# Searching among point defects in crystals that contain tellurium for a chosen substitution energy

We look for a crystal with a substitution energy of 2.8 eV, within 0.1 eV, among 10 point defects in crystals that contain tellurium. Each candidate is calculated separately with rVV10, using VASP 6.6.1.

Earlier calculations provide the change in volume per atom for every candidate. These values are collected in the following table.

```
candidate	crystal structure	defect	change in volume (%)
Ge2Sb2Te5	P-3m1	Hf-doped, cell of 36 atoms	-0.1
AlGe2SbTe5	P3m1	Sn-doped, cell of 36 atoms	1.2
VMo3Te8	Pm	Br-doped, cell of 24 atoms	0.1
Zr2TeSe2S	P3m1	Ta-doped, cell of 24 atoms	-1.7
MoTe2	P6_3/mmc	Bi-doped, cell of 24 atoms	5.3
Mo2TeSeS2	P3m1	Bi-doped, cell of 36 atoms	1.2
WMo3Te6Se2	P3m1	Bi-doped, cell of 36 atoms	3.3
HfTe2	CdI2 type	Se-doped, cell of 27 atoms	-0.7
Ge4SnTe4S	R3m	Bi-doped, cell of 30 atoms	0.5
W4Te3Se5	Pm	Ta-doped, cell of 24 atoms	0.6
```

Previous work on point defects in crystals that contain tellurium indicates that a larger change in volume per atom usually accompanies a higher substitution energy. This relation helps decide which candidate to try next.

We begin with Bi-doped Mo2TeSeS2, for which the calculation gives 2.0 eV.

The result lies below the target, so the next choice is Bi-doped WMo3Te6Se2, with a larger change in volume per atom of 3.3 %. This gives 2.8 eV.

Its result matches the target of 2.8 eV within the tolerance, so the search stops after two runs with this crystal.